Which of 9 crystals of space group Fdd2 has a density of 5.503 g/cm³, within 0.200 g/cm³? You calculate the density for one candidate at a time with PBE in CP2K.

You start from the known mean atomic masses of the candidates, listed below.

| candidate | mean atomic mass (u) |
|---|---|
| TiSiGe | 49.5 |
| TaNb2P3 | 76.6 |
| TiWSn4 | 117.8 |
| TaSiGe | 93.9 |
| Sr3P4 | 55.3 |
| HfSiGe | 93.1 |
| TiAlSi | 34.3 |
| ZrSiGe | 64.0 |
| WSb2 | 142.5 |

The choice follows a trend from earlier results for crystals of space group Fdd2. Where the mean atomic mass is higher, the density is mostly higher as well. First you compute TiWSn4 and get 8.887 g/cm³. Since the value exceeds the target, TaNb2P3 comes next, with a lower mean atomic mass of 76.6 u. It gives 7.967 g/cm³. The result lies above the target. You move to a lower mean atomic mass and pick TiSiGe (49.5 u), which yields 5.401 g/cm³. That matches the target of 5.503 g/cm³, and the search ends after three runs.